The target is a density of 7.235 g/cm³ for SnO2 (rutile), with a tolerance of 0.020 g/cm³. Runs with LDA in CP2K are made at different values of the biaxial strain in the (110) plane until it is met. No settings other than -2, -1, 0, +1 and +2 % can be run.

The initial run is made at 0 % and gives 7.116 g/cm³. So far the value is too low. The relevant fact is that stretching a crystal usually lowers its density. Accordingly, −2 % is tried next. Its result is 7.358 g/cm³. A straight line through the last two runs reaches the target at about −1.0 %. The nearest available setting is −1 %, which gives 7.236 g/cm³. The target of 7.235 g/cm³ is thus met within the tolerance. The search ends after three runs.

The table below lists all runs described above. They appear in the order in which they were made.

```
strain (%)	density (g/cm³)
0	7.116
-2	7.358
-1	7.236
```